## A crystal with the target minimum optical phonon frequency among crystals that contain sulfur

I looked for a crystal among 10 crystals that contain sulfur with a minimum optical phonon frequency of 62 cm⁻¹, within 3 cm⁻¹, calculating the minimum optical phonon frequency for one candidate at a time with PBE in Quantum ESPRESSO 7.5.

Earlier calculations provide the mean nearest-neighbour distance for each candidate, as listed in the following table.

```
candidate	structure	mean nearest-neighbour distance (Å)
Cd2TeS	P3m1	2.64
MgCdTeS	R3m	2.63
MgHgS2	P3m1	2.51
ZnBeS2	P3m1	2.18
LiNbS3	R3c	2.36
Rb2S	antifluorite	3.38
CdS	P6_3mc	2.57
Al3GaS6	R3	2.40
MgZn2TeS2	Imm2	2.45
Cs2S3	Cmc2_1	2.64
```

In earlier results for crystals that contain sulfur, the ones whose mean nearest-neighbour distance is larger mostly have a minimum optical phonon frequency that is lower. This trend, which I apply only within crystals that contain sulfur, guided the choice.

1. The minimum optical phonon frequency of Al3GaS6, the first candidate, is 108 cm⁻¹.
2. The value is above the target. Moving to a larger mean nearest-neighbour distance, I calculated Cs2S3, whose mean nearest-neighbour distance is 2.64 Å, and found 29 cm⁻¹.
3. Drawing a straight line through the two most recent results gives a mean nearest-neighbour distance of roughly 2.54 Å. I therefore calculated CdS (2.57 Å), the nearest candidate left, and obtained 35 cm⁻¹.
4. Since the result falls short of the target, the next candidate has a smaller mean nearest-neighbour distance. I took MgZn2TeS2 (2.45 Å) and obtained 57 cm⁻¹.

Based on the results so far and the rule that guided the search, the crystal I was looking for should have a mean nearest-neighbour distance between 2.40 Å and 2.45 Å. None of the candidates I had not yet tried falls in that range, so I ended the search after four runs. The closest result was that of MgZn2TeS2, with 57 cm⁻¹.